Tuning the mean nearest-neighbour distance of SrAl2Si2 (P-3m1) through the pressure

We want the pressure at which SrAl2Si2 (P-3m1) has a mean nearest-neighbour distance of 2.5994 Å, give or take 0.0030 Å. To find it we run PBE calculations with GPAW 26.7.0. Now, runs can be done at 0, 1.5, 3 and 6 GPa, but not at any other setting.

We start at 0 GPa, which gives 2.6672 Å.

What we have so far is too high. Physics helps here: pressure usually brings the atoms closer together. Following that, the next setting is 1.5 GPa, and it gives 2.6477 Å.

The linear estimate from the last two runs is about 5.2 GPa. We take 6 GPa, as close as we can get, which gives 2.5995 Å.

That is close enough, and with three runs made the search is finished.